**Screening crystals that contain selenium for a target minimum direct gap**

Sequential HSE06@PBE calculations in GPAW are used to identify, among 10 crystals that contain selenium, a crystal with a minimum direct gap of 1.1 eV within 0.1 eV. Crystal structures were relaxed beforehand with r2SCAN. For guidance, the already known mean atomic mass of the candidates is tabulated below.

\begin{tabular}{lrr}
\hline
candidate & structure & mean atomic mass (u) \\
\hline
GeSnTeSe & R3m & 99.48 \\
Zn2Cd2TeSe3 & Cm & 90.01 \\
NaLuSeS & I4\_1md & 77.25 \\
Zn3CdSeS3 & Amm2 & 60.46 \\
CdPbSeS & R3m & 107.66 \\
AlInSe3 & Cm & 75.74 \\
ZnCdTeSe & R3m & 96.09 \\
Mg2Cd2Te2SeS & Pmm2 & 79.96 \\
MgCdSeS & P3m1 & 61.94 \\
Cd3HgSe2S2 & Pmm2 & 94.99 \\
\hline
\end{tabular}

Among crystals that contain selenium, previous calculations indicate that those with a higher mean atomic mass mostly have a smaller minimum direct gap, which is used to select the next candidate.

The first calculation, for AlInSe3, yields 1.6 eV. Since the result is too high, the next candidate has a higher mean atomic mass. Zn2Cd2TeSe3, with 90.01 u, gives 1.1 eV. This crystal is therefore identified as the one sought, and no further candidates are examined.